# Determination of the biaxial strain in the (110) plane at which InAs (zinc blende) attains a target mean nearest-neighbour distance

The question addressed was at which biaxial strain in the (110) plane the mean nearest-neighbour distance of InAs (zinc blende) attains 2.6868 Å, within 0.0010 Å. It was answered by PBE calculations performed with VASP. Runs are available at 0, +1, +2 and +3 % only.

At 0 %, a value of 2.6804 Å was obtained in the first run.

A value that is too low has been obtained up to this point. Since stretching a crystal usually moves its atoms apart, the setting +1 % is selected next, and the result is 2.6869 Å.

The target of 2.6868 Å is thus met within the tolerance, and the search is ended after two runs.

An exact value of 2.6868 Å would, by interpolation between the runs, correspond to about +0.98 %.